# A search among crystals that contain indium for a given minimum direct gap

A minimum direct gap of 0.28 eV, within 0.04 eV, is sought among 9 crystals that contain indium, calculating the candidates one by one with MS2 in GPAW 26.7.0.

Earlier calculations supply the formation energy of the candidates, which the table below collects.

```
candidate	structure	formation energy (eV/atom)
InP	zinc blende	-0.25
GaInN2	P-4m2	-0.15
TaInPt	half-Heusler	-0.39
In3As2P	P3m1	-0.23
Al2InSb2As	P3m1	-0.25
In4SeC2S	I-4	0.17
LiInTe2	P-4m2	-0.65
Na2LiInP2	P-4m2	-0.54
AlIn3P4	P-43m	-0.37
```

Since earlier results for crystals that contain indium mostly pair a higher formation energy with a smaller minimum direct gap, the search is steered accordingly.

Starting with Al2InSb2As, the result is 0.70 eV. Since the result lies above the target, the next candidate should have a higher formation energy. The choice is GaInN2 (−0.15 eV/atom), giving 0.27 eV. This crystal is therefore the one sought, found after two runs.